Choosing the share of Se replaced by S for a wanted density of AlAgSe2 (I-42d)

Which share of Se replaced by S brings the density of AlAgSe2 (I-42d) to 4.073 g/cm³, within 0.050 g/cm³? MACE-MPA-0 calculations in MACE give the answer. Settings are limited to 0, 25, 50, 75 and 100 %.

The first run, at 25 %, gives 4.566 g/cm³. Too high. One run gives no direction, so the second is at 0 %, giving 4.786 g/cm³. From the last two runs, a straight line points to about 81 %. Running at the nearest setting, 75 %, gives 4.073 g/cm³. The target, 4.073 g/cm³, is reached within tolerance, so the search ends here after three runs.